Biaxial strain in the (0001) plane as a control on the volume per atom of Ga5As2P3 (R3m)

Calculations with PBE in VASP 6.6.1 are used to determine the biaxial strain in the (0001) plane at which Ga5As2P3 (R3m) has a volume per atom of 21.471 Å³, to within 0.040 Å³. Calculations are available only at the following settings: -2.25, -1.5, -0.75 and 0 %.

A first calculation at 0 % gives a value of 21.961 Å³. The current value is too high, and the physics offers a clear guide here: stretching a crystal usually gives it more volume. Following this, the search turns to −0.75 %, where the value is 21.702 Å³. Fitting a straight line to the last two results gives an estimate of about −1.42 %. The nearest available choice is −1.5 %, where the calculation returns 21.444 Å³. That result is close enough to the target, so no further runs are needed. In total the search took three runs.